Sought here is the strain along [11-20] under uniaxial stress that gives Ga2TeSe (P-6m2) a minimum direct gap of 1.067 eV within 0.020 eV. The values come from HSE06 in VASP 6.6.1. Structures used here were relaxed beforehand with PBE+D3(BJ). Runs are possible only at -2, -1, 0, +1 and +2 %.

A first calculation at +2 % returns 0.717 eV. With the first run at a limit of the range and its value too low, the remaining choices all lie on one side. The run at +1 % yields 0.807 eV.

Drawing a straight line through the last two points puts the target near -1.9 %, so -2 % comes next and gives 1.073 eV. The target of 1.067 eV is met within the tolerance, and the search is complete after three runs.